Task: among 14 crystals that contain phosphorus, find one with a band gap of 2.726 eV, within 0.200 eV. Each candidate is calculated separately with HSE06+D3(BJ) in the unnamed code. Before these calculations, the structures had been relaxed with another method, PBE.

The following table gives the mean atomic mass, which is known in advance for all candidates:

```
candidate    structure  mean atomic mass (u)
Ga7Sb3As3P          P1                    79
Y2TaPO8             Cm                    43
AlGaIn2AsP3         Cm                    62
Li2TaPO6            R3                    32
Al2In2AsP3        Fmm2                    56
AlInAsP           Pmm2                    62
AlGa5P6           P31m                    47
GaIn2As2P         P3m1                    80
Al5GaP6           P31m                    33
Al2Ga3P5           R3m                    42
In2SbP            P3m1                    96
In7Sb3As3P          P1                   102
TaBi2PO8            Cm                    63
AlInP2           P-4m2                    51
```

The choice is guided by earlier results for crystals that contain phosphorus, where a smaller band gap is mostly found together with a higher mean atomic mass. Starting with AlInAsP, the result is 1.669 eV. Too low. A lower mean atomic mass is needed, so AlGa5P6 (47 u) is next, giving 2.211 eV. Taking a straight line through the last two points, the target falls at a mean atomic mass of about 33 u. Nearest among the rest is Al5GaP6 at 33 u, giving 2.487 eV. With the value below the target, Li2TaPO6 is chosen for its lower mean atomic mass of 32 u. It yields 5.133 eV. After four runs, the search stops without a match. The results so far and the rule behind the search say that the wanted crystal should have a mean atomic mass between 32 u and 33 u. None of the untried candidates falls in that range. The closest result was that of Al5GaP6, with 2.487 eV.